**Biaxial strain in the (001) plane as a control parameter for the minimum direct gap of GeO2 (Pbcn)**

The target is a minimum direct gap of 3.020 eV for GeO2 (Pbcn), within 0.020 eV. The corresponding biaxial strain in the (001) plane is located by a sequence of r2SCAN calculations in the unnamed plane-wave code. The available runs are restricted to -1.5, -0.75, 0, +0.75 and +1.5 %, and no intermediate settings can be computed.

The initial run is made at -0.75 % and yields 2.919 eV.

This is below the target. To establish which way the value changes, a second run is made at -1.5 %, with the result 3.026 eV.

Since this is within the tolerance, the search terminates here, having required two runs.